GaInBP3 (P3m1): adjusting strain along [0001] under uniaxial stress to reach a given minimum direct gap

This entry determines, by G0W0@PBEsol calculations in VASP 6.6.1, the strain along [0001] under uniaxial stress at which GaInBP3 (P3m1) attains a minimum direct gap of 0.693 eV within 0.005 eV. Before these calculations I relaxed the crystal structures with a different method, PBEsol. Calculations can be done at -3, -2, -1 and 0 % and at no other settings.

The run at 0 % comes first and gives 0.721 eV. I began at an extreme setting, and the value came out too high. That leaves the settings on a single side, and of these I take -1 % next. The result is 0.694 eV. This meets the target of 0.693 eV within the tolerance, so no further run is needed.